### Tuning the refractive index of KNbO3 (R3m) through the biaxial strain in the (0001) plane

The aim of this part of the work was to locate the biaxial strain in the (0001) plane for which the refractive index of KNbO3 (R3m) equals 2.27 within a tolerance of 0.01. The calculations were carried out with LDA in Quantum ESPRESSO. The structures entering the calculations were taken from an earlier relaxation with r2SCAN. Since runs are possible only at -2, -1, 0, +1 and +2 %, the answer is restricted to these values.

At 0 %, the initial run gives 2.31. With the value above the target and only one run available, we probed the dependence with a calculation at +2 %, which gives 2.26. The result is thus within the tolerance, and the search concluded after two runs in total.